### SiGe (zinc blende): finding the pressure that gives a target mean nearest-neighbour distance

At which pressure does the mean nearest-neighbour distance of SiGe (zinc blende) come to 2.396 Å, within 0.001 Å? We answered this with Tersoff calculations in LAMMPS 22 Jul 2025. Only 0, 0.5, 1, 1.5 and 2 GPa are available as settings for the runs.

We started at 1.5 GPa. This gives 2.386 Å.

It is known that pressure usually brings the atoms closer together. The result so far was too low, so the next setting was 0.5 GPa. This gave 2.395 Å. This is within the tolerance, and the search ends.